Screening crystals of space group Imm2 that contain tellurium for a given bulk modulus

Among 10 crystals of space group Imm2 that contain tellurium, the search looks for a bulk modulus of 42.8 GPa, allowing 0.7 GPa. Each candidate is calculated separately with Stillinger-Weber in LAMMPS.

Each candidate has a volume per atom from earlier calculations. These are listed below.

```json
[
  {"candidate": "Zn3TeSeS", "volume per atom (Å³)": 23.84},
  {"candidate": "Hg3TeSeS", "volume per atom (Å³)": 28.77},
  {"candidate": "Cd2Hg3Te4Se", "volume per atom (Å³)": 32.63},
  {"candidate": "CdHg4Te5", "volume per atom (Å³)": 33.75},
  {"candidate": "Zn3Cd2TeSe4", "volume per atom (Å³)": 25.75},
  {"candidate": "Cd3TeSeS", "volume per atom (Å³)": 28.64},
  {"candidate": "CdHg2Te2S", "volume per atom (Å³)": 30.59},
  {"candidate": "Hg5TeSe2S2", "volume per atom (Å³)": 27.86},
  {"candidate": "Zn4HgTe5", "volume per atom (Å³)": 29.38},
  {"candidate": "Zn5Te4Se", "volume per atom (Å³)": 27.20}
]
```

Earlier results for crystals of space group Imm2 that contain tellurium show that those with a larger volume per atom mostly have a lower bulk modulus. This guides the choice of candidates. For CdHg2Te2S, the first candidate, the bulk modulus is 47.4 GPa. Since the value is above the target, the search moves to a larger volume per atom. Cd2Hg3Te4Se, at 32.63 Å³, yields 43.8 GPa. By a linear estimate, the target corresponds to a volume per atom of about 33.20 Å³. Among the remaining crystals, CdHg4Te5 at 33.75 Å³ is closest. It gives 42.4 GPa. This crystal is the one sought, and the search stops after three runs.